Finding the thickness of a film with (100) faces at which VReSi4 (C2/m) reaches a wanted density of states near the Fermi level

Using the unnamed code with PBEsol, we search for the thickness of a film with (100) faces at which the density of states near the Fermi level of VReSi4 (C2/m) equals 0.43 states/eV per atom, allowing 0.02 states/eV per atom. Runs can be performed at 7.7, 11.5, 15.3 and 19.1 Å, but not at any intermediate setting.

The first calculation, at 19.1 Å, yields 0.37 states/eV per atom. Starting from an extreme setting, the first result came out too low. This leaves the settings on one side only, and the next run, with 11.5 Å, yields 0.54 states/eV per atom. The results at 11.5 Å and 19.1 Å bracket the target. At 15.3 Å, between the two, we obtain 0.43 states/eV per atom. That result meets the target of 0.43 states/eV per atom within the tolerance, and we stop after three runs.